We're looking among 8 crystals of the Cu3Au type that contain rhodium for one with a maximum zone-centre phonon frequency without LO shift of 219 cm⁻¹, to within 2 cm⁻¹. We work through them one by one, using r2SCAN in the unnamed code. The table below collects the mean nearest-neighbour distance of the candidates, as found in earlier calculations.

<table>
<tr><th>candidate</th><th>mean nearest-neighbour distance (Å)</th></tr>
<tr><td>VRh3</td><td>2.668</td></tr>
<tr><td>TiRh3</td><td>2.701</td></tr>
<tr><td>Al3Rh</td><td>2.719</td></tr>
<tr><td>RhRu3</td><td>2.677</td></tr>
<tr><td>HfRh3</td><td>2.769</td></tr>
<tr><td>ThRh3</td><td>2.901</td></tr>
<tr><td>TaRh3</td><td>2.732</td></tr>
<tr><td>NbRh3</td><td>2.734</td></tr>
</table>

So to pick the next candidate, we lean on what earlier results show for crystals of the Cu3Au type that contain rhodium: those with a larger mean nearest-neighbour distance mostly have a lower maximum zone-centre phonon frequency without LO shift.

Starting with TaRh3, the result is 228 cm⁻¹.

Too high. Next is NbRh3, whose mean nearest-neighbour distance is larger at 2.734 Å, and it gives 218 cm⁻¹.

So the search stops here: this crystal is the one, found after two runs.